## In search of the right biaxial strain in the (0001) plane: the in-plane stress of Mg3Te2Se (P3m1)

At which biaxial strain in the (0001) plane does the in-plane stress of Mg3Te2Se (P3m1) reach -0.723 GPa, within 0.080 GPa? Calculations with r2SCAN+D4 in VASP 6.6.1 are used to answer this question. Within this study, a crystal can be computed at -1, -0.5, +0.5 and +1 % only.

The search begins at +1 %, where the result is 0.741 GPa. It is well established that more stretching needs more tensile stress. As the current result was too high, the setting -0.5 % was the sensible next choice, and it returned -0.384 GPa. A straight line through the previous two results meets the target at approximately -0.95 %. Running at the nearest available setting, -1 %, gives -0.775 GPa. This meets the target within the tolerance, and three runs were needed in all.